Tuning the density of CsGeI2Br (Pmmm) by biaxial strain in the (001) plane

Target: a density of 4.87 g/cm³ for CsGeI2Br (Pmmm), within 0.01 g/cm³. Parameter: biaxial strain in the (001) plane. Method: PBEsol in GPAW. Permitted settings for the runs: -1.6, -0.8, 0, +0.8 and +1.6 %.

Run 1 at 0 % gives 4.76 g/cm³. So far the value is too low. It is known that stretching a crystal usually lowers its density. The next setting is therefore -1.6 %, which gives 4.87 g/cm³. This meets the target of 4.87 g/cm³ within the tolerance, and the search stops here.